This page tracks a search for the share of Ti replaced by Cr that brings the density of states near the Fermi level of TiN (rock salt) to 0.63 states/eV per atom within 0.03 states/eV per atom, with each run done in VASP 6.6.1 at the PBEsol+SOC level. These calculations start from structures that had already been relaxed with r2SCAN. Because runs can only be done at 0, 25, 50, 75 and 100 %, the question has to be settled at one of these settings.

The first run, at 100 %, gives 0.91 states/eV per atom. The first run used the setting at the very end of the range, and its result came out too high. That leaves only the settings on one side of it, so the next run used 50 %, which gave 0.45 states/eV per atom.

Drawing a straight line through the last two results puts the target near 70 %, so we run at 75 %, the closest setting available, and get 0.65 states/eV per atom. That is close enough to the target of 0.63 states/eV per atom, and no further runs are needed.

Here is the full list of runs from this page, kept in the order we ran them.

\begin{tabular}{lr}
\hline
share replaced (\%) & DOS within 0.4 eV of the Fermi level (states/eV per atom) \\
\hline
100 & 0.91 \\
50 & 0.45 \\
75 & 0.65 \\
\hline
\end{tabular}